## Tuning the density of TaSi2C3 (P3m1) by biaxial strain in the (0001) plane

The biaxial strain in the (0001) plane is varied until the calculated density of TaSi2C3 (P3m1) comes within 0.010 g/cm³ of 6.796 g/cm³. All runs use PBEsol in the unnamed plane-wave code. No settings other than -2.4, -1.6, -0.8 and 0 % are accessible to calculation.

The search begins at 0 %, where the result is 6.550 g/cm³.
At this stage the result was too low. It is known that stretching a crystal usually lowers its density. Accordingly, the search moved to −1.6 %, where the calculated value was 6.710 g/cm³.
The straight line through the two most recent points crosses the target at about −2.46 %. A run at −2.4 %, the nearest available setting, gives 6.793 g/cm³.
This result lies within the tolerance, and the search ended.